**Target effective electron mass: a search through crystals of space group P4/mmm that contain chlorine**

Aim of this series: pick out, from 9 crystals of space group P4/mmm that contain chlorine, a crystal with an effective electron mass of 0.201 mₑ within 0.010 mₑ, calculating one candidate at a time with PBEsol in CP2K 2026.2.

The table below records the band gap of the candidates, taken from earlier calculations.

```
candidate,band gap (eV)
CsCdBr2Cl,0.844
CsRbCl2,4.646
Cs4TiSnCl12,2.310
Cs2BrCl,4.515
Ca6BiPCl6,1.764
CsCdBrCl2,1.131
CsSnBrCl2,0.514
Cs2SnPbCl6,1.122
Ca6SbPCl6,1.842
```

Guide for the choice: in earlier results for crystals of space group P4/mmm that contain chlorine, those with a larger band gap mostly also had a larger effective electron mass.

A first calculation on Ca6SbPCl6 gave an effective electron mass of 0.422 mₑ. Too high, so a crystal with a smaller band gap was taken next: Ca6BiPCl6 (band gap 1.764 eV). It gave 0.417 mₑ. To bring the value down toward the target, a smaller band gap was tried: CsCdBrCl2, at 1.131 eV, which gave 0.197 mₑ. The value fell within the tolerance, so the search ended with this crystal.